The task is to find a crystal with a mean nearest-neighbour distance of 2.021 Å, within 0.030 Å, among 10 crystals of space group C2/m. The mean nearest-neighbour distance of each candidate is computed separately with PET-OMat-S in UPET 0.3.1. Known values of the mean atomic mass for the candidates are as follows.

| candidate | mean atomic mass (u) |
|---|---|
| Al5InN6 | 27.81 |
| Y3Ga4N7 | 45.98 |
| YSc2Al3N6 | 28.65 |
| Ag2SnPbS4 | 83.74 |
| Ti3SiO8 | 24.97 |
| PdIr4 | 175.06 |
| Pd3Pt2 | 141.88 |
| NaLiTi2O4 | 23.71 |
| AlCuAg | 66.13 |
| ZrHfN2 | 74.43 |

Among crystals of space group C2/m, a higher mean atomic mass mostly goes with a larger mean nearest-neighbour distance, according to earlier results. The search uses this rule.

1. The first run concerns Pd3Pt2 and gives 2.771 Å.
2. This result is too high. A crystal with a lower mean atomic mass is tried next. That is Al5InN6, with a mean atomic mass of 27.81 u. It gives 2.013 Å.

This crystal is the one sought, and the search ends.